### Finding the biaxial strain in the (0001) plane that gives Li6ZnCd (R-3m) the wanted volume per atom

The question for this entry: at which biaxial strain in the (0001) plane does the volume per atom of Li6ZnCd (R-3m) reach 17.70 Å³, within 0.06 Å³? We answer it with MACE-MPA-0 calculations in MACE. Only -3.6, -2.4, -1.2 and 0 % are available as settings for a run.

Starting point: -1.2 %, which gives 17.32 Å³. Our last value was too low, and since stretching a crystal usually gives it more volume, we know where to look next. The run at 0 % gives 17.72 Å³. That is close enough to 17.70 Å³ to count, so the search ends after two runs.